Setting the lattice parameter c of Si3SnO8 (C2/m) by varying the share of Si replaced by Ge

At which share of Si replaced by Ge does the lattice parameter c of Si3SnO8 (C2/m) reach 4.516 Å, within 0.007 Å? Runs with rigid-ion Morse in LAMMPS answer this. Runs are restricted to 0, 33.3, 66.7 and 100 %, and the search is confined to these settings.

A first run at 0 % yields 4.379 Å. The first run used the setting at one end of the range, and its result was too low. Only settings on one side remain, so the next run used 33.3 %, which gave 4.433 Å.

A straight line through the last two runs reaches the target at about 84 %. The nearest available setting, 100 %, gives 4.513 Å. This is within the tolerance. The search is complete after three runs.